**Pressure and the change in volume per atom of Si2C3 (R3m)**

Calculations with PBEsol, performed in VASP, are used to determine the pressure at which Si2C3 (R3m) attains a change in volume per atom of −4.149 %, within 0.200 %. Results may be obtained at 3, 6, 9 and 12 GPa, but not at intermediate or other settings.

At 6 GPa, the first run yields −2.953 %. The result exceeds the target, but one run does not indicate the direction of change. A second run at 3 GPa gives −1.650 %.

A straight line through the last two runs reaches the target at about 8.8 GPa. The nearest available setting, 9 GPa, gives −4.124 %. This result lies within the tolerance, and the search ended.